Target: electron affinity of 4.14 eV ± 0.05 eV among 11 sheets that contain tellurium. Candidates are calculated one by one with r2SCAN in VASP. The crystal structures had been relaxed with PBEsol before these calculations.

The table lists the band gap of each candidate, taken from earlier calculations.

| candidate | band gap (eV) |
|---|---|
| Bi2Sb2Te5S | 0.88 |
| Ga2In4TeSe5 | 1.59 |
| PdPtTe2S2 | 1.30 |
| GeSn3TeSe4S3 | 0.57 |
| Bi4Te3S3 | 0.71 |
| BiSb3Te6 | 1.01 |
| Sb4Te3S3 | 0.15 |
| MoTe2 | 1.31 |
| Zr2TeSeS2 | 0.47 |
| As4Te3S3 | 0.23 |
| GeSnSb4Te4Se4 | 0.34 |

For sheets that contain tellurium, earlier results link band gap and electron affinity: where the band gap is larger, the electron affinity is mostly smaller. This sets the order of the search. First candidate: Bi4Te3S3, electron affinity 4.94 eV. The result is too high. Moving to a larger band gap, MoTe2 at 1.31 eV gives 3.68 eV. A linear estimate puts the target at a band gap of about 1.09 eV. BiSb3Te6 comes nearest with 1.01 eV and yields 4.17 eV. The result is close enough to 4.14 eV, and the search ends with this crystal.